For Hf2NbIrO8 (Cmm2), the strain along [100] under uniaxial stress giving a volume per atom of 11.39 Å³ (within 0.02 Å³) is determined by a series of LDA runs in VASP. No settings other than -2.4, -1.2, 0, +1.2 and +2.4 % were considered in the runs.

At +2.4 %, the first run yields 11.78 Å³. So far the value is too high. 0 % is tried next, since stretching a crystal usually gives it more volume. It gives 11.58 Å³. From the last two runs, a straight line suggests about −2.3 %. The closest setting available is −2.4 %, which yields 11.40 Å³. The target of 11.39 Å³ is met within the tolerance, and the search is stopped.

For reference, the runs are collected below in chronological order.

```
strain (%)  volume per atom (Å³)
2.4                        11.78
0                          11.58
−2.4                       11.40
```